Finding the thickness of a film with (110) faces that gives InP (zinc blende) the desired band gap

The aim here is to find the thickness of a film with (110) faces at which the band gap of InP (zinc blende) reaches 2.0 eV within 0.1 eV, using r2SCAN calculations in the unnamed plane-wave code. Runs are available at 4.2, 8.4, 12.6 and 16.9 Å and at no other settings, which means the setting in question can only be one of these.

A first calculation at 16.9 Å yields 1.3 eV. The first run sat at one end of the available settings, and its value came out too low. That left settings on one side only, so the search moved to 8.4 Å, which gave 1.6 eV. The change went the right way but fell short, and a run further along, at 4.2 Å, yields 2.1 eV. Since the value is within the tolerance, the search ends at this run, having used three runs in total.

For reference, the runs discussed so far are listed below in chronological order.

```
thickness (Å)  band gap (eV)
16.9                     1.3
8.4                      1.6
4.2                      2.1
```